Locating a target effective electron mass within crystals of space group P1

From a set of 15 crystals of space group P1, a crystal with an effective electron mass of 0.507 mₑ, within 0.040 mₑ, is to be found by successive PBEsol calculations with GPAW.

The band gap of each candidate, as known from earlier calculations, is listed in the following table.

\begin{tabular}{lr}
\hline
candidate & band gap (eV) \\
\hline
Ge2Se3S & 1.535 \\
Zn4TeSe2S & 0.817 \\
SiSnSe2S2 & 1.637 \\
Mg5ZnHg2Te4S4 & 0.407 \\
Zn4Te2SeS & 0.928 \\
Na10In2Se3S5 & 1.759 \\
K3NaH4S4 & 2.999 \\
K4Zn3CdO6 & 1.154 \\
HfSiCO6 & 4.651 \\
Li2AlGaTeSe3 & 2.135 \\
Si2As3PO14 & 2.749 \\
ScAlGa4In2Se12 & 0.621 \\
K4ZnCd3O6 & 0.766 \\
Mg3ZnCd4O8 & 0.706 \\
GaAg2BTeSe3 & 0.765 \\
\hline
\end{tabular}

Candidates are selected on the basis that, for crystals of space group P1, earlier results mostly link a larger band gap with a larger effective electron mass. Calculation of the first candidate, HfSiCO6, gives 2.006 mₑ. As the result is too high, K4Zn3CdO6 is calculated next, its band gap of 1.154 eV being smaller. It yields 0.230 mₑ. Taking a straight line through the preceding two results, a band gap near 1.699 eV is predicted. Among the remaining crystals, Na10In2Se3S5 (1.759 eV) is nearest and yields 0.240 mₑ. A larger band gap is sought next because the value is too low, and Li2AlGaTeSe3, with a band gap of 2.135 eV, gives 0.272 mₑ. As the result is too low, Si2As3PO14 is calculated next, its band gap of 2.749 eV being larger. It yields 0.501 mₑ. This crystal is therefore the one sought, and the search was ended after five runs.